For MgSiO3 (R-3), the task is to find the biaxial strain in the (11-20) plane at which the volume per atom comes to 8.868 Å³, give or take 0.040 Å³. The runs were done with PET-OMAD-S+D3(BJ) in UPET. Keep in mind that we can only run the calculations at -3, -1.5, 0, +1.5 and +3 %, so the answer has to be one of those settings.

At 0 %, the starting point, the result is 8.685 Å³. The current result is too low, and stretching a crystal usually gives it more volume. Putting those two together, the next setting to try was +3 %. It gave 9.069 Å³. A straight line through the last two runs reaches the target at about +1.4 %. The nearest setting available is +1.5 %, which gives 8.877 Å³. This result is within the tolerance, which ends the search.